**Finding the pressure that gives SnBr4 (P2_1/c) a chosen volume per atom**

For SnBr4 (P2_1/c), the question is at which pressure the volume per atom reaches 35.84 Å³, within 0.40 Å³. Calculations with rev-vdW-DF2 in VASP answer it one run at a time. Only the following settings can be computed: 0, 2, 4 and 6 GPa.

A first calculation at 2 GPa yields 30.87 Å³. The value so far is too low. Since pressure lowers the volume per atom, the next setting to try is 0 GPa, on the side this points to. It gives 35.94 Å³. The value now falls within the accepted range around the target, so the search is complete after two runs.